The question here is which of 11 single layers has an ionisation energy of 6.590 eV, within 0.080 eV. The ionisation energy is calculated one candidate at a time with rSCAN in VASP. The crystal structures used here had been relaxed beforehand with a different method, PBE+D3(BJ). The band gap of each candidate is already known from earlier calculations and is listed in the table below.

```
candidate	band gap (eV)
Bi2Te2Se	1.2
Sb2Se3	1.0
GaInSeS	1.8
CuTeBr	0.9
GaS	2.9
WS2	2.0
TiPbBr6	1.7
Sb2Te3	1.0
BiBr3	3.3
MoS2	1.9
Sn2Se3S	1.0
```

The choice of candidates was guided by a trend seen in earlier results for single layers: those with a larger band gap mostly have a higher ionisation energy.

1. The first calculation is for BiBr3 and gives 7.541 eV.
2. Since the result is above the target, a crystal with a smaller band gap is chosen next. This is WS2, whose band gap is 2.0 eV, and it gives 5.943 eV.
3. The value is too low. The next choice is therefore GaS, which has a larger band gap of 2.9 eV, and its result is 6.625 eV.

The result is within the tolerance, which means this crystal is the answer, found after three runs.